# Finding the share of Hg replaced by Be that gives HgTe (zinc blende) a target volume per atom

At which share of Hg replaced by Be does the volume per atom of HgTe (zinc blende) reach 34.900 Å³, within 0.600 Å³? Calculations with PBEsol in VASP 6.6.1 answer this. Calculations are available only at the following settings: 0, 25, 75 and 100 %.

A first calculation at 25 % yields 30.983 Å³.

The result falls short of the target. A second run at 0 %, needed to find the direction, yields 34.609 Å³.

The result is close enough to the target of 34.900 Å³, and the search stops here.